How the biaxial strain in the (10-10) plane sets the volume per atom of Ge (P6_3/mmc)

We look for the biaxial strain in the (10-10) plane that brings the volume per atom of Ge (P6_3/mmc) to 23.014 Å³, with a tolerance of 0.040 Å³. The calculations use PBEsol as implemented in GPAW. Runs are only possible at the following settings: 0, +0.75, +1.5 and +2.25 %.

Our first run is at +0.75 % and gives 23.250 Å³.

So far the value is too high. Since stretching a crystal usually gives it more volume, the next run moves to the side that this points to, with 0 %, and gives 22.993 Å³. This meets the tolerance, and the search ends here, having taken two runs in total.